Finding a suitable minimum direct gap among crystals that contain silicon

Which of 11 crystals that contain silicon has a minimum direct gap of 1.219 eV, within 0.200 eV? To answer this, we calculate the minimum direct gap with optB88-vdW in CP2K, one candidate at a time. The table below lists the mean nearest-neighbour distance of each candidate, taken from earlier calculations.

```
candidate    structure  mean nearest-neighbour distance (Å)
SiGe                Cm                                2.404
TiSi2O6           C222                                1.646
ZrHfSi2O8         Pmmm                                1.904
SiS2         CdI2 type                                2.330
SiO2                C2                                1.625
HfSi3O8           C2/m                                1.819
HfSiGeN4            Cm                                1.859
SiO2            C222_1                                1.618
TiSi3O8           C2/m                                1.800
SiO2             Fd-3m                                1.612
SiGe3SnPbN8         Pm                                1.872
```

Earlier results for crystals that contain silicon show that those with a larger mean nearest-neighbour distance mostly have a smaller minimum direct gap, and this guides the choice of candidates.

1. The search starts with SiO2 (Fd-3m), which gives 6.186 eV.
2. This is too high, so a crystal with a larger mean nearest-neighbour distance comes next: SiS2, with 2.330 Å. It gives 2.054 eV.
3. Too high. SiGe, with a larger mean nearest-neighbour distance of 2.404 Å, comes next. It yields 1.116 eV.

With this result the search ends: this crystal is the one that was looked for.